To find which of 12 crystals of space group P4/mmm had a longitudinal speed of sound of 6.204 km/s (tolerance 0.100 km/s), I calculated the longitudinal speed of sound candidate by candidate using GPAW 26.7.0 with LDA. For every candidate the mean atomic mass was already available, as listed below.

\begin{tabular}{lr}
\hline
candidate & mean atomic mass (u) \\
\hline
Pb2SeS & 131 \\
Ca2ZrPbO6 & 47 \\
NiCu2Hg & 97 \\
CsMg4As2P & 51 \\
Al2NiCu & 44 \\
LaPdPb2 & 165 \\
Al2CuIr & 77 \\
VIr & 122 \\
Al2CuRh & 55 \\
Sr2ZrPbO6 & 57 \\
Ba2ZrPbO6 & 67 \\
ZrHfGe2 & 104 \\
\hline
\end{tabular}

In earlier results for crystals of space group P4/mmm, the longitudinal speed of sound was mostly lower when the mean atomic mass was higher, which I used to pick the next candidate.

I started with Al2NiCu, which gave 6.526 km/s. That was too high, so I took a crystal with a higher mean atomic mass next: Al2CuRh, with a mean atomic mass of 55 u. It gave 6.204 km/s. That was within the tolerance of the target, so this crystal was the one I was looking for.